# Density screening across crystals that contain germanium

Among 10 crystals that contain germanium, a crystal with a density of 4.49 g/cm³ ± 0.20 g/cm³ is sought. Candidates are calculated one by one with PBE in Quantum ESPRESSO. The following table gives the mean atomic mass, known beforehand, for every candidate.

| candidate | mean atomic mass (u) |
|---|---|
| PtGe3Se2S2 (Imm2) | 79.38 |
| GeO2 (P4_12_12) | 34.88 |
| Co4SiGe3 (R3) | 60.21 |
| GeSnSe2 (Cmc2_1) | 87.32 |
| Pt2SiGe (P2_1/m) | 122.72 |
| TiGeO4 (P-4m2) | 30.75 |
| NaGe2N3 (Cmc2_1) | 35.05 |
| Ge2SnSe3 (I4/mmm) | 83.48 |
| SiGeN2O (Cm) | 28.95 |
| GeSn (I-4m2) | 95.67 |

Earlier results for crystals that contain germanium show that those with a higher mean atomic mass mostly have a higher density. This guides the choice of candidates.

1. The first candidate is SiGeN2O. Its density comes out as 3.67 g/cm³.
2. Below target, so the next choice is NaGe2N3, with a higher mean atomic mass of 35.05 u. It yields 4.61 g/cm³.

This is within the tolerance of the target, so this crystal is the one sought.